Which pressure gives SiSnC3 (R3m) the wanted density

Here is how I found the pressure at which SiSnC3 (R3m) has a density of 5.50 g/cm³, to within 0.02 g/cm³. All runs were done with LDA in VASP 6.6.1. Runs are possible only at 0, 4, 8 and 12 GPa, so that is the set of settings to choose from.

My starting point was 0 GPa, and the result there was 5.28 g/cm³.

Since the value was too low and pressure raises the density, the sensible next step was 8 GPa. It gave 5.49 g/cm³.

Since this lies within the tolerance, the search was complete after two runs.